I want the pressure that brings the minimum direct gap of Ba2ZrTiO6 (Fm-3m) to 2.258 eV, within 0.010 eV, and I find it through PBE calculations in CP2K 2026.2. Only the following settings can be used for a run: 0, 5, 10 and 20 GPa.

At 0 GPa, the first calculation yields 2.212 eV. Because the first run, at the end of the range, gave a value that was too low, I could only move in one direction. I chose 10 GPa and obtained 2.352 eV. The straight line through the last two results crosses the target at about 3.3 GPa. At the nearest setting, 5 GPa, I get 2.287 eV. The search ends without a match. The target of 2.258 eV lies between the results for 0 GPa and 5 GPa, two neighbouring settings, but neither result is within the tolerance. The closest is 5 GPa, with 2.287 eV. A straight line between the two results reaches the target at about 3.1 GPa.